For AlGaCu2Te4 (I-4), the biaxial strain in the (001) plane is varied until the mean nearest-neighbour distance equals 2.6216 Å within 0.0006 Å. Each run uses PET-OMat-S in UPET. For this search, runs are limited to -0.5, 0, +0.5 and +1 %.

A first calculation at 0 % gives 2.6136 Å. With the result too low, the search turns to the side indicated by physics: stretching a crystal usually moves its atoms apart. Accordingly, +1 % is run next and returns 2.6218 Å. This is within the tolerance of the target, and the search stops after two runs.